Goal: a net spin moment per atom of 1.034 μB, within 0.020 μB, among 9 crystals of space group P-3m1 that contain antimony. One candidate per run, calculated with PBEsol in GPAW. From earlier calculations, the candidates have the following values of density of states near the Fermi level:

| candidate | DOS within 0.2 eV of the Fermi level (states/eV per atom) |
|---|---|
| CrFeSb2 | 0.79 |
| VMnSb2 | 0.89 |
| SrMn2Sb2 | 1.17 |
| CrPtSb2 | 0.61 |
| VCrSb2 | 0.89 |
| Cr3NiSb4 | 0.73 |
| CrPdSb2 | 0.67 |
| ScMn2Sb2 | 0.78 |
| CaMn2Sb2 | 1.08 |

In earlier results on crystals of space group P-3m1 that contain antimony, densities of states near the Fermi level and net spin moments per atom mostly rise together, a higher density of states near the Fermi level going with a larger net spin moment per atom. The search relies on this.

The first candidate is CrPdSb2, with a net spin moment per atom of 0.756 μB. The result lies below the target, so the search moves to a higher density of states near the Fermi level. CrFeSb2, at 0.79 states/eV per atom, gives 0.631 μB. For CrFeSb2, the result moved the wrong way despite its density of states near the Fermi level, so the rule of thumb is not exact. The search goes on. To raise the result, VMnSb2 is tried, with a higher density of states near the Fermi level of 0.89 states/eV per atom. It gives 1.051 μB. The crystal therefore meets the target 1.034 μB, which completes the search.